The question considered here is which biaxial strain in the (0001) plane brings the band gap of CdCN2 (R-3m) to 2.820 eV, to within 0.003 eV. It is answered by calculations in the unnamed plane-wave code with r2SCAN. Runs were possible at -1, -0.5, 0, +0.5 and +1 % only, and the discussion below is confined to these settings.

Beginning at -0.5 %, the first run returns 2.815 eV. The value lies below the target. To establish the direction of the dependence, the calculation is repeated at 0 %, where the result is 2.783 eV. Because the direction of the last step was wrong, the following run is placed at -1 %, on the other side, and yields 2.822 eV. This lies within the tolerance, and the search therefore ends after three runs.